## Strain along [100] under uniaxial stress required for a specified minimum direct gap in Al3As2P (Imm2)

Objective: find the strain along [100] under uniaxial stress at which the minimum direct gap of Al3As2P (Imm2) reaches 1.91 eV, within 0.01 eV. Method: SCAN calculations in GPAW. The geometries used here come from an earlier relaxation with PBE. The set of permitted settings is -1, 0, +1 and +2 %. Runs outside this set are not possible.

Run 1 at 0 %: 1.93 eV.

Since the result exceeds the target and a single point gives no direction, a probe at −1 % follows. It returns 1.87 eV. The results for the adjacent settings −1 % and 0 % enclose 1.91 eV, yet each lies outside the tolerance. The closest result belongs to 0 % and amounts to 1.93 eV. Joining the two results by a straight line gives an estimate of about −0.3 % for the target.